The aim here is to find, among 13 films with (001) faces, one with an electron affinity of 3.8 eV to within 0.2 eV. Each candidate is calculated in turn using PBEsol in VASP. The table below summarizes what earlier calculations give for the band gap of each candidate.

| candidate | crystal structure | film | band gap (eV) |
|---|---|---|---|
| LaLuO3(001) | Pnma | 5.8 Å | 3.07 |
| CrO2(001) | P4_2/mnm | 5.8 Å | 0.56 |
| BaO2(001) | I4/mmm | 13.7 Å | 2.11 |
| Li2CO3(001) | C2/c | 11.2 Å | 5.06 |
| CaMoO4(001) | I4_1/a | 11.3 Å | 3.29 |
| CsReO4(001) | I4_1/amd | 14.7 Å | 4.04 |
| MgO(001) | – | 8 Å, Mg at the surface | 3.63 |
| Cs2Te(001) | Pnma | 22.8 Å | 1.76 |
| CdCl2(001) | Pnnm | 7.8 Å | 2.93 |
| NbAlO4(001) | C2/m | 18.5 Å | 3.25 |
| Mg2ZnO3(001) | Immm | 9.0 Å | 1.34 |
| LiF(001) | – | 10 Å, Li at the surface | 6.95 |
| SrZrO3(001) | Pnma | 8.6 Å | 3.55 |

The choice is guided by earlier results for films with (001) faces: those whose band gap is larger mostly have an electron affinity that is smaller.

First up is CdCl2(001), which gives 4.8 eV. With the result above the target, we try CsReO4(001), whose band gap of 4.04 eV is larger. Its result is 3.4 eV. From a linear estimate based on the last two results, the target lies at a band gap of about 3.72 eV. Among those left, MgO(001) is nearest (3.63 eV) and gives 1.6 eV. Contrary to expectation, MgO(001) takes us further from the target. The band gap is evidently not the whole story, and the search continues. Since the result is below the target, the next candidate should have a smaller band gap. We pick NbAlO4(001) (3.25 eV), which gives 3.7 eV. This is the crystal we were looking for, so the search stops here.